**Matching a target density in HgCdTe2 (P4/mmm) through the strain along [001] under uniaxial stress**

The question is at which strain along [001] under uniaxial stress the density of HgCdTe2 (P4/mmm) reaches 8.989 g/cm³, within 0.005 g/cm³. I answered it with calculations using LDA in GPAW 26.7.0. Keep in mind that calculations could only be done for -0.75, 0, +0.75 and +1.5 %.

At 0 %, the first calculation comes out at 9.061 g/cm³.

The value so far is too high. Since stretching a crystal usually lowers its density, the next setting to try is +1.5 %, which gave 8.989 g/cm³. Close enough: the result is within tolerance, and two runs were needed in total.